**Tuning the maximum gap near the Fermi level of BeCl2 (Ibam) through the share of Cl replaced by Se**

To find the share of Cl replaced by Se that brings the maximum gap near the Fermi level of BeCl2 (Ibam) to 4.08 eV within 0.10 eV, a series of r2SCAN+D3(BJ) calculations was run in VASP. Calculations are, however, available only at 0, 5, 12.5 and 25 %, so the answer must be drawn from these settings alone.

We begin at 0 %, which gives 7.08 eV. 5 % is taken next, because the first run, made at the outermost setting, returned a value that was too high and so left only one direction open. The value at 5 % is 4.48 eV.

The change was in the right sense but too small, and 12.5 %, beyond the last setting, is tried next. This yields 4.32 eV. Drawing a straight line through the two most recent results, one expects the target at roughly 23.8 %. At 25 %, the nearest available setting, the value is 4.08 eV. This falls within the tolerance, and the search concludes after four runs.